Target: a volume per atom of 19.212 Å³ (within 0.030 Å³) for Zn5Se2S3 (R3m). The pressure is varied and each setting is calculated with PBEsol+D3(BJ) in SIESTA 5.4.2. The answer is limited to the computed settings, which are 0, 1, 2 and 3 GPa.

At 1 GPa, the starting point, the result is 19.627 Å³. The last result is too high. As pressure lowers the volume per atom, the next candidate is 3 GPa, whose run gives 19.192 Å³. This value is close enough to 19.212 Å³, so no further runs are needed. Total: two runs.